The question addressed here is at which strain along the line at right angles to a shortest lattice vector under uniaxial stress the electron affinity of CdBr2 (single layer) comes to 4.085 eV within 0.004 eV. Calculations with LDA in CP2K 2026.2 provide the answer. Runs can be carried out at -1, 0, +1 and +2 %, and at no other setting.

At +2 %, the initial run gives 4.174 eV. The value from the first run, made at the end of the available range, is too high. The search accordingly moves to the settings that remain on one side, beginning with +1 %, which gives 4.143 eV. By a linear estimate through the last two points, the target lies at about −0.9 %. The next run therefore uses −1 % and gives 4.087 eV. This is within the tolerance, and the search ends after three runs.